I wanted to find the pressure at which GaN (wurtzite) has a lattice parameter c of 5.143 Å, give or take 0.005 Å, and used r2SCAN in VASP to get there. I can only run the calculations at 0, 3, 6, 9 and 12 GPa, so the answer has to come from one of those settings.

At 9 GPa the first calculation gives 5.119 Å. At this point the value is too low. Since pressure usually shortens the lattice parameters, I moved to 6 GPa, which gave 5.143 Å. That is within the tolerance, so I stopped there.